The mean nearest-neighbour distance of In2SbP (R3m) was to be brought to 2.6644 Å, within 0.0020 Å, by choosing the biaxial strain in the (0001) plane. Each run used PBE in VASP. Runs were possible only at -2, -1, 0, +1 and +2 %.

The search started at 0 %, which gave 2.6585 Å.

The last value came out too low. As stretching a crystal usually moves its atoms apart, the appropriate side was clear, and +2 % produced 2.6773 Å.

From a straight line through the last two points, the target lay at about +0.6 %. A run at the nearest available setting, +1 %, returned 2.6679 Å.

No setting met the tolerance. The target of 2.6644 Å lay between the results for 0 % and +1 %, two neighbouring settings, but neither result came within the tolerance. The closest was +1 %, at 2.6679 Å. A linear interpolation between the two results reached the target at about +0.6 %.